Which of 15 films that contain lithium has a band gap of 3.131 eV within 0.200 eV? To answer this, the band gap was calculated candidate by candidate using r2SCAN in the unnamed code.

The mean nearest-neighbour distance of each candidate, taken from earlier calculations, is listed below.

```
candidate         crystal structure                     film  mean nearest-neighbour distance (Å)
Li2TiF6(001)               P4_2/mnm                   13.6 Å                                 1.89
Li3Al2GaO6(010)                C2/m                    4.3 Å                                 1.85
LiNb2O5(010)                   Pmmn                    6.1 Å                                 1.88
LiAl3(111)               Cu3Au type                   20.9 Å                                 2.80
LiTaO3(11-20)                   R3c                   10.4 Å                                 1.89
Li5Zn7Ag2P7(110)                  –  14 Å, Ag at the surface                                 2.45
Li2AgGe(0001)                  R-3m                   14.4 Å                                 2.57
Li2VO2F(100)                   C2/m                    8.8 Å                                 1.91
LiGaAu(110)            half-Heusler                   10.6 Å                                 2.56
LiLaTiO4(100)                P4/nmm                    5.6 Å                                 2.00
LiInO2(100)                I4_1/amd                    8.7 Å                                 2.13
LiAg(110)                 CsCl type                    6.7 Å                                 2.66
BaLi2GeS4(100)                I-42m                   13.4 Å                                 2.40
LiAlO2(11-20)                  R-3m                   11.2 Å                                 1.89
LiAg3(0001)                P6_3/mmc                   11.7 Å                                 2.82
```

Within films that contain lithium, earlier results link a larger mean nearest-neighbour distance to a smaller band gap in most cases. The candidates were chosen on this basis. The first candidate is LiAg(110), with a band gap of 0.000 eV. Since the value falls short of the target, LiLaTiO4(100) was taken next because of its smaller mean nearest-neighbour distance of 2.00 Å. The result is 2.269 eV. This is below the target, so a crystal with a smaller mean nearest-neighbour distance was chosen next: Li3Al2GaO6(010), whose mean nearest-neighbour distance is 1.85 Å. It gives 3.075 eV. This crystal is the one sought, and the search ends after three runs.